This section seeks, among 9 crystals that contain potassium, one whose shear modulus is 64.51 GPa within 3.00 GPa. Each candidate is calculated in turn with MACE-MPA-0 in MACE. The table below lists the mean nearest-neighbour distance of each candidate, taken from earlier calculations.

```
candidate      structure  mean nearest-neighbour distance (Å)
KYCo2O6           P4/mmm                                 2.04
CsRbK2Nb4O12      I4/mmm                                 2.22
CsKFe4As4           Cmmm                                 2.57
RbKSn2O3            R-3m                                 2.38
RbK3SeS4             R3m                                 2.77
K2NbBiO6           Fm-3m                                 2.21
K2TaBiO6          P4/mmm                                 2.21
K3Sr          Cu3Au type                                 4.59
KLaTiRuO6           P4mm                                 2.10
```

For crystals that contain potassium, earlier results indicate that a larger mean nearest-neighbour distance usually comes with a lower shear modulus. The search uses this as a guide.

First, K3Sr is calculated, giving a shear modulus of 1.77 GPa.

The result is too low, so the next candidate should have a smaller mean nearest-neighbour distance: RbK3SeS4, at 2.77 Å, which gives 6.57 GPa.

Since the value is too low, a crystal with a smaller mean nearest-neighbour distance is chosen next. This is KLaTiRuO6, with 2.10 Å, and it gives 64.94 GPa.

With this result inside the tolerance, the search among crystals ends after three runs.